Finding the strain along [010] under uniaxial stress that gives SnBi (Cmce) a chosen mean nearest-neighbour distance

Which strain along [010] under uniaxial stress gives SnBi (Cmce) a mean nearest-neighbour distance of 3.229 Å within 0.001 Å? Runs with PBE in VASP 6.6.1 answer this. Of all settings, only -2.25, -1.5, -0.75 and 0 % can be used for runs.

The first run, at 0 %, gives 3.233 Å. Current value: too high. Because stretching a crystal usually moves its atoms apart, the search moves to −1.5 % and obtains 3.224 Å. A straight line through the last two results points to about −0.67 %. The nearest setting, −0.75 %, gives 3.229 Å. That matches 3.229 Å within tolerance, and the search stops here, after three runs.